Task: find the isotropic strain at which the width of the top valence band of BP (zinc blende) reaches 5.42 eV, within 0.03 eV. Calculations with PBEsol in the unnamed plane-wave code answer this. At -3, -2.5, -2, -1.5, -1, -0.5, 0, +0.5, +1, +1.5, +2.5 and +3 % a run is possible, and at no other setting.

The first run, at 0 %, gives 5.60 eV. That is too high. One run cannot show which way to go, so a second one follows at +1.5 %. It gives 5.34 eV. By a linear estimate, the target lies near +1.04 %. The next run uses the nearest setting, +1 %, and returns 5.43 eV. This lies within the tolerance. Done in three runs.